### Finding the shear strain between [1-100] and [11-20] at which ZnCdHgS3 (P3m1) reaches a target band gap

At which shear strain between [1-100] and [11-20] does the band gap of ZnCdHgS3 (P3m1) come to 1.43 eV, within 0.01 eV? This is determined with HSE06@PBE in GPAW. The structures had been relaxed with PBEsol before these calculations. Calculations are available only at 0, +2.25, +4.5 and +6.75 %.

We start at 0 %, which gives 1.51 eV. The value from the first run, made at an extreme setting, exceeds the target. The search therefore moves to the settings on one side, starting with +2.25 %, which gives 1.47 eV. A straight line through the last two runs reaches the target at about +4.5 %. The nearest available setting, +4.5 %, gives 1.43 eV. This lies within tolerance, so the search stops after three runs.